The objective is a volume per atom of 14.04 Å³ for SnO2 (I4_1/amd), to within 0.01 Å³, by adjusting the strain along [001] under uniaxial stress. Each run is a PBE+D3 calculation in GPAW. Calculations are available only at the following settings: 0, +1, +2 and +3 %.

An initial run is made at 0 % and gives 13.89 Å³. With the result too low, the next setting is chosen on the side indicated by physics: stretching a crystal usually gives it more volume. The run at +2 % returns 13.99 Å³.

From a straight line through the previous two points, the target should be reached at roughly +3.0 %. The next run, at +3 %, gives 14.04 Å³. This satisfies the tolerance, and the search is concluded.

The table below lists each run described above, in the order performed.

```
strain (%)  volume per atom (Å³)
0                          13.89
2                          13.99
3                          14.04
```